## Tuning the mean nearest-neighbour distance of Mg3Te2Se (Imm2) by biaxial strain in the (010) plane

We want to find the biaxial strain in the (010) plane at which the mean nearest-neighbour distance of Mg3Te2Se (Imm2) reaches 2.671 Å, within 0.001 Å. To answer this, we run calculations with LAK in VASP 6.6.1. Only the settings 0, +0.75, +1.5 and +2.25 % are open to us for calculations.

The search starts at +0.75 %, where the result is 2.679 Å. So far the result is too high. We know that stretching a crystal usually moves its atoms apart. This points to 0 %, which yields 2.671 Å. The result falls within the tolerance, so no further run is needed.